# Searching crystals that contain strontium for a target volume per atom

Using PBEsol in VASP 6.6.1, we go through 14 crystals that contain strontium one by one, looking for a volume per atom of 12.41 Å³ within 0.50 Å³. The mean atomic mass of each candidate is known beforehand and is shown below.

```
candidate            mean atomic mass (u)
SrAlGe (P-6m2)                      62.41
Sr6SeCN2 (P4/mmm)                   64.47
Sr2MgS3 (P-3m1)                     49.29
Sr3Co2O6 (R-3c)                     43.34
SrTiO3 (Imma)                       36.70
SrSnS2 (Pmm2)                       67.61
SrCl2 (fluorite)                    52.84
Sr2ScAsO6 (P4/mmm)                  39.11
Sr3Zr3Sn2C2 (P-4m2)                 79.80
SrTi3O6 (R32)                       32.72
SrCa2IrO6 (Fm-3m)                   45.60
Sr2FeBiO6 (P4/mmm)                  53.61
Sr3Cu2O5 (Immm)                     46.99
Sr3Ga2O6 (I4/mmm)                   45.30
```

For crystals that contain strontium, earlier calculations suggest that the mean atomic mass and the volume per atom tend to rise together: a higher mean atomic mass mostly means a larger volume per atom. That guides which candidate to try. First up is SrCa2IrO6, with a volume per atom of 14.62 Å³. Being too high, this points towards a lower mean atomic mass. The candidate Sr2ScAsO6, with a mean atomic mass of 39.11 u, gives 12.24 Å³. With that, the crystal we were after is found, after two runs.